Finding the strain along [001] under uniaxial stress that gives HfPt8Mo (P-1) a chosen uniaxial stress

Which strain along [001] under uniaxial stress gives HfPt8Mo (P-1) a uniaxial stress of 3.250 GPa, within 0.700 GPa? Calculations with PBEsol, carried out in VASP, settle this. The accessible settings are limited to -2.4, -1.2, +1.2 and +2.4 %.

The initial run is made at +2.4 % and gives 6.125 GPa. So far the value is too high. The relevant fact is that more stretching needs more tensile stress. Accordingly, -1.2 % is tried next. Its result is -3.660 GPa.

A linear estimate based on the two most recent runs gives about +1.3 %. The nearest setting available is +1.2 %, and the result there is 3.272 GPa. This result is within the tolerance. No further run is needed.

Table 1 gathers the runs described in this section. Each row corresponds to one run, in the order performed.

| strain (%) | uniaxial stress (GPa) |
|---|---|
| 2.4 | 6.125 |
| -1.2 | -3.660 |
| 1.2 | 3.272 |